This memo describes a search for the pressure at which Mg6Sb3As (R-3m) has a lattice parameter c of 11.50 Å, with a tolerance of 0.01 Å. The calculations use PBEsol in VASP. Calculations are available only at the following settings: 0, 1, 2, 3 and 4 GPa.

The starting point is 0 GPa. The result there is 11.57 Å.

The value so far is too high. Since pressure usually shortens the lattice parameters, the next run uses 1 GPa, which gives 11.50 Å.

This satisfies the tolerance, and the search is concluded.